Among 8 point defects in crystals that contain sodium, a crystal is sought whose change in volume per atom equals 1.7 % to within 0.1 %. Candidates are calculated one after the other with SevenNet-l3i5+D3(BJ) in SevenNet.

The following table lists the distance to the site's neighbours of the candidates, taken from earlier calculations.

| candidate | crystal structure | defect | mean distance to neighbours (Å) |
|---|---|---|---|
| NaNbO3 | R3c | F-doped, cell of 30 atoms | 2.2665 |
| Na2O | antifluorite | Li-doped, cell of 48 atoms | 2.2515 |
| NaSrIn3P4 | P-43m | Cd-doped, cell of 36 atoms | 2.5641 |
| NaBiF4 | R-3m | Se-doped, cell of 24 atoms | 2.7693 |
| NaNO2 | Imm2 | Zr-doped, cell of 32 atoms | 2.2260 |
| K4NaCl5 | R-3m | Se-doped, cell of 30 atoms | 3.2146 |
| NaAgBr2 | R-3m | S-doped, cell of 28 atoms | 2.6803 |
| K2NaCl3 | P-3m1 | Rb-doped, cell of 24 atoms | 3.1793 |

Among point defects in crystals that contain sodium, a larger distance to the site's neighbours has mostly gone with a larger change in volume per atom in earlier results, and the search makes use of this.

The first crystal calculated is Rb-doped K2NaCl3, with the result 1.4 %. This is too low, so a crystal with a larger distance to the site's neighbours is taken next: Se-doped K4NaCl5, whose distance to the site's neighbours is 3.2146 Å. It gives 1.7 %. The result matches the target of 1.7 %, so this is the crystal that was looked for.